Calculations with PET-OMAD-S in UPET are used to find the strain along [0001] under uniaxial stress that gives Zr5Hf3N8 (P-6m2) a uniaxial stress of 4.00 GPa, with a tolerance of 0.60 GPa. Runs are available at -1.5, -0.75, +0.75 and +1.5 % and at no intermediate or further settings.

The first calculation is done at +0.75 % and gives 2.67 GPa.

It is known that more stretching needs more tensile stress. With the current value too low, this points to +1.5 % as the next setting. The run gave 5.45 GPa. Since +0.75 % and +1.5 % are neighbours and their results bracket 4.00 GPa without either falling within the tolerance, no setting satisfies the search. The nearest result, 2.67 GPa, belongs to +0.75 %. By linear interpolation the target would be reached at about +1.11 %.